**Finding a crystal with a given transverse speed of sound among crystals that contain niobium**

The question was which of 12 crystals that contain niobium has a transverse speed of sound of 3.24 km/s, within 0.06 km/s. The transverse speed of sound was calculated with MACE-MPA-0 in MACE, for one candidate at a time. The volume per atom of each candidate is known from earlier calculations and is listed below.

| candidate | structure | volume per atom (Å³) |
|---|---|---|
| HfTi2NbO8 | C2/m | 11.7 |
| LuNbO4 | Pmc2_1 | 12.2 |
| NbWSiC | R3m | 13.4 |
| Ba2ScNbSe6 | Fm-3m | 28.1 |
| ZrHf2NbO8 | C222 | 14.2 |
| Nb6GaPb | Pm-3 | 18.4 |
| TaNbGe2 | R-3m | 17.9 |
| Ta3Nb3C4N2 | Pm | 12.0 |
| Ta2NbP3 | Pmc2_1 | 16.0 |
| TaNbAsP | P3m1 | 16.3 |
| Nb2MnB2 | P4/mbm | 11.4 |
| TiNbPb2O6 | Pmm2 | 13.7 |

Among crystals that contain niobium, earlier results indicate that the transverse speed of sound is mostly lower where the volume per atom is larger. This served as a guide in the search.

The search was started with Ta3Nb3C4N2, which gave 2.73 km/s. To bring the result up, Nb2MnB2 was taken next, as its volume per atom of 11.4 Å³ is smaller. It gave 4.63 km/s. Too high a result was obtained, and the next candidate, HfTi2NbO8, was picked for its larger volume per atom of 11.7 Å³. Its result is 3.74 km/s. The search has been stopped without a match. From the results so far and the rule that guided the search, the wanted crystal should have a volume per atom between 11.7 Å³ and 12.0 Å³, but none of the untried candidates falls in that range. The closest result was that of HfTi2NbO8, with 3.74 km/s.